Which of 14 crystals that contain oxygen has a minimum direct gap of 3.313 eV, within 0.200 eV? The minimum direct gap is calculated for one candidate at a time with HSE06@PBE in GPAW 26.7.0. The structures used here are those obtained from an earlier relaxation with r2SCAN+D3(BJ). The table below gives the known mean atomic mass for every candidate.

| candidate | mean atomic mass (u) |
|---|---|
| MgSnO2 (P2_1/m) | 44 |
| HO (P4_12_12) | 9 |
| NbI2O (C2) | 91 |
| Al2Ge4O11 (P-1) | 31 |
| H2SO3 (P1) | 14 |
| As2O3 (Fdd2) | 40 |
| MgGeO3 (R-3) | 29 |
| SbAsO4 (P2_1/m) | 43 |
| GaN5O14 (I-4) | 18 |
| Hg3SO6 (P3_121) | 73 |
| PtO2 (CdI2 type) | 76 |
| MgSn5O6 (P4mm) | 59 |
| RuO4 (P-43n) | 33 |
| Si2H2O3 (R-3) | 15 |

Earlier results for crystals that contain oxygen show that those with a higher mean atomic mass mostly have a smaller minimum direct gap. This relation guides the choice of the next candidate.

1. The search starts with SbAsO4, and the result is 4.803 eV.
2. The value lies above the target. Moving to a higher mean atomic mass, the next choice is MgSn5O6 (mean atomic mass: 59 u), with the result 2.012 eV.
3. A linear estimate places the target at a mean atomic mass of about 52 u. The closest remaining choice, MgSnO2 with 44 u, returns 3.171 eV.

This crystal therefore meets the requirement, and the search concludes after three runs.